This section follows a search for the biaxial strain in the (0001) plane at which the minimum direct gap of Ga2In2Se3S (P3m1) equals 0.939 eV within 0.030 eV, using PBE+D3(BJ) in GPAW 26.7.0. Runs exist for -3, -2, -1 and 0 % and for no other settings, so the question has to be answered on this grid.

The first run, at -3 %, gives 1.140 eV.
Since the first run, made at the end of the range, gave a value that was too high, every setting that could lower it lies on the same side. We take -1 % next and find 0.769 eV.
A linear estimate based on the last two runs places the target at roughly -1.9 %. At -2 %, the closest setting we can use, the result is 0.952 eV.
With this value inside the tolerance, the search is complete after three runs.